The question is at which biaxial strain in the (0001) plane the volume per atom of MgCd2S3 (P3m1) reaches 24.3 Å³, within 0.1 Å³. I answer it with PBEsol calculations in VASP. Only the following settings can be run: 0, +1.2, +2.4 and +3.6 %.

Starting point: 0 %, with a result of 24.0 Å³. It is known that stretching a crystal usually gives it more volume. The value I have is too low, so I stepped to +1.2 % on the appropriate side and obtained 24.3 Å³. This is close enough to the target of 24.3 Å³, and the search ends after two runs.